Worked example: searching crystals of space group C222_1 that contain oxygen for a given lattice parameter c

Problem: which of 8 crystals of space group C222_1 that contain oxygen has a lattice parameter c of 6.380 Å, within 0.060 Å? The lattice parameter c is calculated for one candidate at a time with SevenNet-l3i5 in SevenNet 0.13.0. The candidates, with their known mean atomic mass, are:

```
candidate	mean atomic mass (u)
LaAs3O9	39.1
SnSiO4	35.1
SiCO4	17.3
SiGeO4	27.5
Li2GaInO4	32.8
LaP3O9	28.9
Li2AlGaO4	21.8
LaSb3O9	49.9
```

Here we rely on earlier results for crystals of space group C222_1 that contain oxygen, in which a higher mean atomic mass mostly goes together with a larger lattice parameter c.

A first calculation on Li2GaInO4 returns 6.604 Å. Too high, then. Next is LaP3O9, whose mean atomic mass of 28.9 u is lower, and it yields 7.506 Å. Against the rule of thumb, the result for LaP3O9 moved away from the target, so mean atomic mass is not all that counts. The search continues. To bring the value down, SiCO4 is calculated (mean atomic mass 17.3 u, lower): 6.367 Å. The search ends with SiCO4 at 6.367 Å, after three runs.